## Screening films that contain zirconium for a target density of states near the Fermi level

The search covers 9 films that contain zirconium. Sought: a density of states near the Fermi level of 0.9 states/eV per atom within 0.1 states/eV per atom, calculated with PBE in GPAW, one candidate per run. Known mean nearest-neighbour distance per candidate, taken from previous calculations:

```
candidate        crystal structure                     film  mean nearest-neighbour distance (Å)
ZrC(001)                 rock salt                    4.7 Å                               2.2042
Zr2Ni(101)                  I4/mcm                    6.1 Å                               2.6170
ZrHfZn2(110)                  P4mm                    4.3 Å                               2.7864
ZrHfTi2Si4(010)                  –  10 Å, Zr at the surface                               2.5215
ZrHfC2(001)                      –   9 Å, Hf at the surface                               2.2910
ZrHf2TaSi4(100)                  –  11 Å, Ta at the surface                               2.6263
ZrTiC2(001)                      –   9 Å, Zr at the surface                               2.1558
Zr3Pd2Si5(010)                   –  10 Å, Pd at the surface                               2.5225
ZrTaC2(110)                 P4/mmm                    6.9 Å                               2.2333
```

Guide for the search: in films that contain zirconium, earlier results pair a larger mean nearest-neighbour distance mostly with a higher density of states near the Fermi level. The first candidate, ZrC(001), gives 0.1 states/eV per atom. Being below the target, this result points to a crystal with a larger mean nearest-neighbour distance. ZrHf2TaSi4(100), whose mean nearest-neighbour distance is 2.6263 Å, gives 0.4 states/eV per atom. Since the value is below the target, ZrHfZn2(110) follows, with its larger mean nearest-neighbour distance of 2.7864 Å. It gives 1.2 states/eV per atom. No crystal found. The results and the search rule place the mean nearest-neighbour distance of the wanted crystal between 2.6263 Å and 2.7864 Å. None of the remaining untried candidates lies in that interval. Nearest value: 1.2 states/eV per atom, for ZrHfZn2(110).